Target: a band gap of 1.076 eV, within 0.200 eV, among 12 crystals of four elements. Each candidate is calculated in turn with TASK in GPAW 26.7.0. Structures were relaxed beforehand with r2SCAN, not with the method used here.

For guidance, the already known mean atomic mass of every candidate is tabulated below.

| candidate | structure | mean atomic mass (u) |
|---|---|---|
| Rb2Mg2SbP | P4mm | 62 |
| Cu2HgGeS4 | I-4 | 66 |
| MgHgPb2As4 | I-4 | 117 |
| LuScAs2O8 | I-4m2 | 41 |
| ZnCdSeS | Pmm2 | 72 |
| Zn5HgTe5S | P3m1 | 100 |
| InCu2BS4 | I-4 | 48 |
| HfSi2SnO8 | Imm2 | 40 |
| CdCu2SiS4 | I-42m | 49 |
| SrCaSn2O6 | Fm-3m | 46 |
| Al2GaInSb4 | P-4m2 | 91 |
| SiGe2SnO8 | P-1 | 35 |

The choice was guided by earlier results for crystals of four elements: where the mean atomic mass is higher, the band gap is mostly smaller. MgHgPb2As4 is calculated first. Its band gap comes out as 0.000 eV. Below target, so the next candidate has a lower mean atomic mass: Al2GaInSb4 at 91 u, giving 1.212 eV. The crystal sought has been found.